## Screening crystals that contain arsenic for a given minimum direct gap

The question was which of these 12 crystals that contain arsenic reaches a minimum direct gap of 4.00 eV, give or take 0.10 eV. I worked through them one by one with PBE in CP2K 2026.2.

The table below lists the volume per atom of each candidate, which I took from earlier calculations.

```
candidate          volume per atom (Å³)
GaIn3AsP3 (Amm2)                   26.0
AlBAsN (R3m)                       12.7
Al7As2P3N2 (Imm2)                  18.0
AlIn3As2P2 (Pm)                    26.6
AlGa2As3 (I-4m2)                   23.9
Al2B3As5 (C2)                      17.5
LiAsSe2 (R-3m)                     21.0
BAs (zinc blende)                  14.0
Ga3AsP2 (P3m1)                     21.9
Al2SbAs (C222)                     26.8
BaLi2MgAsPO8 (P3)                  12.3
La2TaAsO8 (Cm)                     13.2
```

From what we already know about crystals that contain arsenic, a smaller minimum direct gap usually comes with a larger volume per atom. That guided the next pick. For Al7As2P3N2, my first calculation, I got 0.37 eV. That was too low. I tried AlBAsN next, with a volume per atom of 12.7 Å³, which is smaller, and found 0.68 eV. As the last result was too low, the search moved to a smaller volume per atom and took BaLi2MgAsPO8 (12.3 Å³), giving 4.04 eV. So this one fits, and I did not need to look further.